The mean nearest-neighbour distance of RbAgO (I4/mmm) versus the biaxial strain in the (001) plane, and where it meets the target

Using MACE-MPA-0+D3(BJ) in MACE, I searched for the biaxial strain in the (001) plane at which RbAgO (I4/mmm) has a mean nearest-neighbour distance of 2.3107 Å, within 0.0010 Å. As for the grid, it covers -1.5, -1, -0.5 and 0 % and nothing in between, since no other settings could be run.

A first run at 0 % yields 2.3176 Å. Given that stretching a crystal usually moves its atoms apart and that the result is too high, -1 % is next. That run returned 2.3039 Å.

The last two results, joined by a straight line, hit the target at roughly -0.50 %. So next is -0.5 %, giving 2.3107 Å. That matches 2.3107 Å within tolerance, so the search is done.